## Formation energy of crystals of space group Cm that contain phosphorus: selection of a candidate

The aim is to find which of 12 crystals of space group Cm that contain phosphorus has a formation energy of -0.24 eV/atom, within 0.01 eV/atom. The formation energy is calculated for one candidate at a time with PBEsol in VASP 6.6.1. The mean atomic mass of each candidate is already known and is listed below.

| candidate | mean atomic mass (u) |
|---|---|
| Al2GaSb2P | 66.4 |
| GaIn4Sb4P | 104.7 |
| In4SbAsP2 | 89.7 |
| Ga5As3P2 | 63.5 |
| Al3In3P2N4 | 45.3 |
| AlGaIn3AsP4 | 64.0 |
| Al3Ga2InP5N | 42.0 |
| Al5GaP3N3 | 28.3 |
| Al5In3Sb2As2P4 | 62.3 |
| GaIn4Sb3AsP | 100.0 |
| Ga3SbAsP | 72.8 |
| Al3In3As4P2 | 65.6 |

Earlier results for crystals of space group Cm that contain phosphorus show that those with a higher mean atomic mass mostly have a higher formation energy. This was used to guide the choice.

For the first candidate, Al3In3As4P2, the result is -0.32 eV/atom. The value is below the target, and Ga3SbAsP, with a higher mean atomic mass of 72.8 u, is tried next. It gives -0.25 eV/atom. The search ends here, as this crystal fits the target. In total, two runs were made.